# HfO2 (fluorite): setting the density by adjusting the pressure

The question was at which pressure the density of HfO2 (fluorite) reaches 11.043 g/cm³, to within 0.030 g/cm³. I've tried to answer it with SevenNet-0 calculations in SevenNet. The calculations can only be run at 0, 4, 8 and 12 GPa.

At 12 GPa, the starting point, the result was 11.202 g/cm³. Because pressure raises the density, a value that is too high tells you which side of the range to search. I therefore went to 4 GPa and got 10.873 g/cm³. Drawing a straight line through the last two results gives about 8.1 GPa for the target. The closest setting I could use was 8 GPa, and there the result was 11.041 g/cm³. That falls within the tolerance, so no further runs were needed.

For reference, here are all the runs described above, in the order I did them.

| pressure (GPa) | density (g/cm³) |
|---|---|
| 12 | 11.202 |
| 4 | 10.873 |
| 8 | 11.041 |